For Al2AsP (Pmn2_1), the task is to tune the share of Al replaced by Ga until the formation energy is -0.51 eV/atom to within 0.01 eV/atom. The calculations were done with PBEsol in VASP. Only 0, 25, 50, 75 and 100 % are available as settings for the runs, so intermediate values can't be checked directly.

Starting at 50 %, the result is -0.42 eV/atom. Too high. With only one point it isn't clear which way to move, so I tried 25 % next and got -0.46 eV/atom.

That was a step in the right direction but too small. At 0 %, further on, the result is -0.50 eV/atom. That sits within the tolerance of the target, so no further runs are needed. Total: three runs.